Screening crystals that contain zirconium for a target elastic constant C44

Goal: an elastic constant C44 of 41.0 GPa, within 5.0 GPa, among 13 crystals that contain zirconium. One candidate per run, calculated with PET-OMat-S in UPET. Earlier calculations give the formation energy of each candidate:

```
candidate	formation energy (eV/atom)
Zr2Ta3CrN6 (P3m1)	-1.003
Zr2VN3 (P-3m1)	-1.504
ZrWN2 (P-3m1)	-0.796
ZrHf2MoN4 (P4mm)	-1.423
ZrHfSiC (P4/mmm)	-0.388
ZrNb4VN6 (P3m1)	-1.074
ZrGe5Pb4 (I-4)	0.302
Zr4HfN5 (I4/m)	-1.818
Zr3CN (R-3)	-1.093
Zr2Rh3Mo (R-3m)	-0.520
ZrNiGe2 (P4/nmm)	-0.590
Zr2TaWN2 (P4mm)	-0.485
ZrNbCN (P3m1)	-1.053
```

Among crystals that contain zirconium, earlier results show that a higher formation energy mostly goes with a lower elastic constant C44. This guides the choice of candidates. Starting with Zr2Ta3CrN6, the result is 162.1 GPa. This is too high, so the next candidate has a higher formation energy: ZrHfSiC, with -0.388 eV/atom. It gives 42.4 GPa. With this crystal the target 41.0 GPa is met, and the search ends after two runs.